Which biaxial strain in its plane gives NiO (single layer) a work function of 5.096 eV? The tolerance is 0.010 eV. Runs with PW91 in ABINIT settle this. The structures used here come from an earlier relaxation with PBE. The permitted settings are -2, -1, 0, +1 and +2 %. Runs at other settings are not possible.

Starting at 0 % gives a value of 5.001 eV. The target is higher. With one run only, the way to go is unclear. The next run is at -1 %. It gives 4.949 eV. A linear estimate from the last two runs puts the target near +1.8 %. The run is made at +2 %, the closest setting. The result is 5.098 eV. This is close enough to the target. No further runs are needed.